This entry documents a search among 10 crystals of the NiAs type that contain tellurium for a density of 7.5 g/cm³ (tolerance 0.1 g/cm³), evaluating candidates individually with SevenNet-l3i5 in SevenNet.

The mean atomic mass of each candidate is already known and is listed below.

\begin{tabular}{lr}
\hline
candidate & mean atomic mass (u) \\
\hline
FeTe & 91.72 \\
CrTe & 89.80 \\
PtTe & 161.34 \\
CdTe & 120.00 \\
ZnTe & 96.49 \\
PdTe & 117.01 \\
NiTe & 93.15 \\
CoTe & 93.27 \\
MgTe & 75.95 \\
ZrTe & 109.41 \\
\hline
\end{tabular}

For crystals of the NiAs type that contain tellurium, earlier results indicate that mean atomic mass and density mostly rise together. Candidates with a higher mean atomic mass are therefore expected to have a higher density. The first candidate is PdTe, with a density of 8.8 g/cm³. As the result exceeds the target, the next candidate should have a lower mean atomic mass. ZnTe, with 96.49 u, yields 6.6 g/cm³. A straight line through the last two results puts the target at a mean atomic mass of about 104.88 u. Of the remaining candidates, ZrTe comes nearest (109.41 u) and gives 7.5 g/cm³. This value lies within the tolerance, which identifies the crystal sought. The search stops after three runs.